At which biaxial strain in the (0001) plane does the in-plane stress of MgZn3O4 (P3m1) reach 1.1 GPa, within 0.2 GPa? We answer this with PET-OMat-S calculations in UPET. Only the settings -1, -0.5, +0.5 and +1 % are admissible for the calculations.

We start at -1 % and obtain -2.1 GPa. The value obtained so far is too low. It is known that more stretching needs more tensile stress, so the search moves to +0.5 % and obtains 1.0 GPa. The search ends at +0.5 %, where the result of 1.0 GPa matches 1.1 GPa within tolerance, after two runs.